We want the share of C replaced by Si at which C (diamond) has a maximum zone-centre vibration frequency of 1288.3 cm⁻¹, give or take 40.0 cm⁻¹, and find it with PBEsol in VASP 6.6.1. Only the settings 0, 25, 50, 87.5 and 100 % are available for runs.

The first run, at 87.5 %, gives 591.4 cm⁻¹. That is too low, and a single run does not show which way to go, so a second run is made at 50 %. It gives 812.6 cm⁻¹. The result moved towards the target without reaching it, so 25 %, further along, is next. It yields 1050.7 cm⁻¹. On a straight line through the two most recent points, the target would be met at about 0 %. The closest available setting, 0 %, gives 1306.2 cm⁻¹. That is within the tolerance, and the search is complete.

The runs mentioned on this page are tabulated below in the sequence they were done.

```
share replaced (%)  max. vibration at Γ (cm⁻¹)
87.5                                     591.4
50                                       812.6
25                                      1050.7
0                                       1306.2
```